A screen of crystals of the Cu3Au type that contain osmium by lattice parameter a

Which of 13 crystals of the Cu3Au type that contain osmium has a lattice parameter a of 4.15 Å, within 0.02 Å? The lattice parameter a is calculated for one candidate at a time. The calculations use PBE in VASP 6.6.1. For each candidate, the mean atomic mass is known in advance. It is shown below.

\begin{tabular}{lr}
\hline
candidate & mean atomic mass (u) \\
\hline
Ni3Os & 91.58 \\
AlOs3 & 149.42 \\
OsSb3 & 138.88 \\
OsH3 & 48.31 \\
Os3Br & 162.65 \\
Os3Cl & 151.53 \\
TlOs3 & 193.77 \\
ZnOs3 & 159.02 \\
AuOs3 & 191.91 \\
Li3Os & 52.76 \\
Al3Os & 67.79 \\
GaOs3 & 160.10 \\
Ag3Os & 128.46 \\
\hline
\end{tabular}

For crystals of the Cu3Au type that contain osmium, earlier results link two properties. When the mean atomic mass is higher, the lattice parameter a is mostly larger. The search follows this trend.

First comes OsSb3. Its result is 4.48 Å.

Too high. The next candidate needs a lower mean atomic mass. That is Ni3Os, at 91.58 u. Its result is 3.61 Å.

Use a straight line through the two latest results. It suggests a mean atomic mass of about 120.94 u. The nearest candidate left is Ag3Os, at 128.46 u. It gives 4.07 Å.

The search ends here without a match. The results so far and the guiding rule place the wanted mean atomic mass between 128.46 u and 138.88 u. No untried candidate falls in that range. The closest result came from Ag3Os, with 4.07 Å.